### Share of Se replaced by S as a means of setting the ionisation energy of SiGeSn2Se8 (single layer)

At what share of Se replaced by S does the ionisation energy of SiGeSn2Se8 (single layer) reach 6.11 eV, within 0.04 eV? We answer this with PBE calculations in VASP 6.6.1. Runs are limited to 0, 25, 50, 75 and 100 %, and no intermediate settings are available.

We begin at 0 %, which gives 5.74 eV. At the extreme setting used first, the value was too low. Settings on one side are therefore the only ones left, and 25 % was tried next. It gave 5.93 eV.

From the last two runs, a linear estimate puts the target at roughly 49 %. The run at 50 %, the nearest available setting, gives 6.11 eV. The target value is thus reached within the tolerance, and the search ends at this point.